# Search over strain along [1-100] under uniaxial stress for a target minimum direct gap in GaInSeS (P-6m2)

We asked at which strain along [1-100] under uniaxial stress the minimum direct gap of GaInSeS (P-6m2) reaches 0.68 eV, to within 0.01 eV, and answered this with PBE+D3 calculations in GPAW 26.7.0. Runs could be performed only at -3, -2, -1 and 0 %.

We started at -3 %, which gives 0.73 eV.
Because the first run was made at an extreme setting and its value came out too high, the search can move in one direction only. With -2 %, the result is 0.67 eV.
The result falls within the tolerance, which completes the search after two runs.
An interpolation between the runs places the exact target of 0.68 eV at about -2.17 %.